### Crystals of space group I4/mcm: matching a target maximum zone-centre phonon frequency without LO shift

The task is to find which of 12 crystals of space group I4/mcm has a maximum zone-centre phonon frequency without LO shift of 203.3 cm⁻¹, within 10.0 cm⁻¹. The maximum zone-centre phonon frequency without LO shift is calculated for one candidate at a time, with r2SCAN in the unnamed plane-wave code.

For each candidate, the mean nearest-neighbour distance is known from previous calculations. The table collects these values.

| candidate | mean nearest-neighbour distance (Å) |
|---|---|
| RbInS2 | 2.73 |
| KInTe2 | 3.05 |
| Zr2Rh | 2.80 |
| SrTiO3 | 2.10 |
| Ti2Ni | 2.53 |
| Al2Cu | 2.50 |
| CoSn2 | 2.71 |
| KInS2 | 2.71 |
| InRuSn4 | 2.89 |
| MgSb2 | 2.92 |
| CuAg2 | 2.58 |
| Ta2Si | 2.59 |

Earlier results for crystals of space group I4/mcm show a trend. Those with a larger mean nearest-neighbour distance mostly have a lower maximum zone-centre phonon frequency without LO shift. This guides the choice. The rule applies only to crystals of space group I4/mcm.

First candidate: CuAg2. The calculation gives 262.9 cm⁻¹. The result is above the target. So a crystal with a larger mean nearest-neighbour distance comes next: CoSn2, at 2.71 Å. It yields 226.1 cm⁻¹. Drawn straight through the last two results, the line meets the target near 2.79 Å in mean nearest-neighbour distance. Zr2Rh comes nearest of the rest, at 2.80 Å. The value is 202.3 cm⁻¹. This is the crystal sought. The search is complete.